### Finding the thickness of a hydrogen-capped film with (10-10) faces at which Ge (P6_3/mmc) reaches the wanted electron affinity

I wanted to find the thickness of a hydrogen-capped film with (10-10) faces at which Ge (P6_3/mmc) has an electron affinity of 3.38 eV (tolerance 0.02 eV), so I ran the unnamed code with PBEsol at several settings. I can't choose the setting freely. The runs can be done at 3.5, 6.9, 10.4 and 13.8 Å and at no other values.

Starting at 13.8 Å, I got a value of 3.74 eV. The value from my first run was too high, and that run had used the last setting available in that direction. That left one side only, so I tried 10.4 Å and got 3.59 eV. Still not far enough, so I pushed on to 6.9 Å, which gave 3.53 eV. That moved toward the target, though not enough. I continued to 3.5 Å and got 3.37 eV. That falls within the tolerance, so I did not need further runs. It took four runs in all.

Listed in the order I made them, these are all the runs mentioned above.

```
thickness (Å)	electron affinity (eV)
13.8	3.74
10.4	3.59
6.9	3.53
3.5	3.37
```